**Tuning the minimum direct gap of LuYO3 (P3m1) by strain along [0001] under uniaxial stress**

The aim was to find the strain along [0001] under uniaxial stress at which LuYO3 (P3m1) attained a minimum direct gap of 4.257 eV within 0.005 eV. Calculations were performed with PBEsol in FLEUR. Only the settings 0, +0.8, +1.6 and +2.4 % were available for the calculations.

The search began at 0 %, which gave 4.289 eV. With the first result too high at an end of the available range, all remaining candidates lay on a single side. +1.6 % was tried next and gave 4.223 eV. A linear estimate based on the last two runs gave about +0.78 %, and the next calculation was made at the nearest setting, +0.8 %. It gave 4.255 eV. With this value within the tolerance, the search ended.